We search 12 films that contain aluminium for one with a net spin moment per atom of 0.72 μB, within 0.04 μB. Each candidate is calculated separately with LDA in SIESTA. Before the calculations, the structures were relaxed with PBEsol. We already have the density of states near the Fermi level of every candidate from earlier calculations. The table shows them.

| candidate | crystal structure | film | DOS within 0.2 eV of the Fermi level (states/eV per atom) |
|---|---|---|---|
| Al2CoRu(110) | P4/mmm | 4.1 Å | 1.42 |
| MnAlGe(100) | P4/nmm | 5.8 Å | 0.80 |
| Al3Co(11-20) | R-3m | 4.2 Å | 0.97 |
| VAl3(100) | I4/mmm | 5.6 Å | 0.70 |
| V2AlGa4(100) | – | 9 Å, Al at the surface | 0.59 |
| AlFe3(110) | Fm-3m | 8.0 Å | 0.95 |
| TiTaAl3Co(010) | Amm2 | 3.8 Å | 0.78 |
| AlCo2Rh(110) | Pmmm | 8.4 Å | 1.32 |
| MnAlCo2(110) | – | 10 Å, Al at the surface | 1.01 |
| Al13Co6Ni3Ag2Ir6(110) | – | 8 Å, Ag at the surface | 0.62 |
| AlFe(110) | CsCl type | 10.3 Å | 1.00 |
| Ti3Al3Cu3Ir(11-20) | – | 8 Å, Ti at the surface | 0.90 |

Earlier results for films that contain aluminium show that a higher density of states near the Fermi level mostly goes with a larger net spin moment per atom. This guides the choice.

1. The first candidate is V2AlGa4(100). Its net spin moment per atom comes out as 0.13 μB.
2. The value is below the target. We move to a higher density of states near the Fermi level and try Ti3Al3Cu3Ir(11-20) (0.90 states/eV per atom), which gives 0.00 μB.
3. The result for Ti3Al3Cu3Ir(11-20) moved away from the target, against the rule of thumb. So the density of states near the Fermi level is not all that counts. We continue. Since the result is too low, the next candidate has a higher density of states near the Fermi level: AlCo2Rh(110), at 1.32 states/eV per atom, giving 0.75 μB.

This crystal is the one we were looking for.